I want to know at which pressure the lattice parameter a of CoNiRu2Si8 (P2/m) reaches 6.56 Å, within 0.01 Å. I answer this with PBE calculations in VASP. The available runs cover 0, 1.5, 3 and 6 GPa and nothing in between.

The first run, at 0 GPa, gives 6.60 Å. With the value too high, I used what is known from physics: pressure usually shortens the lattice parameters. That pointed me to 3 GPa, and the run gave 6.56 Å. That is close enough, so no further runs were needed.